To identify the strain along [100] under uniaxial stress giving a volume per atom of 11.519 Å³ (tolerance 0.005 Å³) for Sc2TaNbO8 (P2), we performed PBEsol calculations in VASP at several settings. Runs are available at -2.4, -1.2, 0, +1.2 and +2.4 % and at no other settings.

The first run, at 0 %, gives 11.567 Å³. The current value is too high. As stretching a crystal usually gives it more volume, the appropriate next setting is -1.2 %, and this yields 11.543 Å³. From the last two runs, a linear estimate puts the target at approximately -2.4 %. At -2.4 %, the closest available setting, the value is 11.516 Å³. With the target of 11.519 Å³ now matched within the tolerance, the search ends after three runs.